**Screening crystals of the CsCl type by density**

Among 9 crystals of the CsCl type, the aim was a density of 14.695 g/cm³ to within 0.300 g/cm³. Each candidate was calculated in turn with rev-vdW-DF2 in CP2K.

Each candidate's mean atomic mass, known beforehand, is listed here.

| candidate | mean atomic mass (u) |
|---|---|
| HfRu | 140 |
| AlRu | 64 |
| GaRu | 85 |
| LuZn | 120 |
| ZrZn | 78 |
| HfOs | 184 |
| ScPt | 120 |
| AgW | 146 |
| ZrOs | 141 |

For crystals of the CsCl type, a higher mean atomic mass had mostly come with a higher density in earlier results, so the search followed that trend.

The first candidate was ZrZn, with a density of 7.079 g/cm³. The result was below the target, so AgW came next, at a higher mean atomic mass of 146 u. It gave 14.651 g/cm³. That matched the target of 14.695 g/cm³, so the search stopped after two runs.